**Films with (10-10) faces that contain sulfur screened by minimum direct gap**

Our candidates are 9 films with (10-10) faces that contain sulfur. The goal is a minimum direct gap of 0.6 eV, within 0.1 eV. Each calculation uses PBE in GPAW and covers one crystal. We already know the mean nearest-neighbour distance of each candidate from earlier calculations:

| candidate | crystal structure | film | mean nearest-neighbour distance (Å) |
|---|---|---|---|
| GaInS3(10-10) | R32 | 3.7 Å | 2.3936 |
| CdS(10-10) | P6_3mc | 3.6 Å | 2.4669 |
| Cd2SeS(10-10) | – | 8 Å, S at the surface | 2.5188 |
| Hg2SeS(10-10) | P6_3mc | 3.8 Å | 2.5367 |
| ScInS3(10-10) | P6_3/mmc | 7.2 Å | 2.4852 |
| NaS(10-10) | P-62m | 4.4 Å | 2.4379 |
| PbS(10-10) | P6_3mc | 14.2 Å | 2.8117 |
| ZnPbSeS(10-10) | P6_3mc | 3.4 Å | 2.4695 |
| NaNbS2(10-10) | P6_3/mmc | 5.9 Å | 2.5343 |

Earlier results for films with (10-10) faces that contain sulfur show that those with a larger mean nearest-neighbour distance mostly have a smaller minimum direct gap. We use this to guide the choice. First candidate: Cd2SeS(10-10). Its minimum direct gap is 1.5 eV. That is too high. So next we pick a crystal with a larger mean nearest-neighbour distance: Hg2SeS(10-10), at 2.5367 Å. It gives 0.6 eV. It meets the target within the tolerance. We have found our crystal.